Goal: a maximum zone-centre phonon frequency without LO shift of 702 cm⁻¹ for Al2O3 (R-3c), within 2 cm⁻¹, by choice of biaxial strain in the (0001) plane. The runs are done with PBEsol in VASP. Only the settings 0, +0.75, +1.5 and +2.25 % are available for runs.

The search begins at 0 %, with a result of 734 cm⁻¹.

The first result, taken at an end of the range, was too high. This leaves only one direction open. Running with +1.5 % gives 712 cm⁻¹.

A straight line through the last two runs reaches the target at about +2.18 %. The nearest available setting is +2.25 %, which gives 702 cm⁻¹.

The result lies within the tolerance, and the target of 702 cm⁻¹ is met after three runs.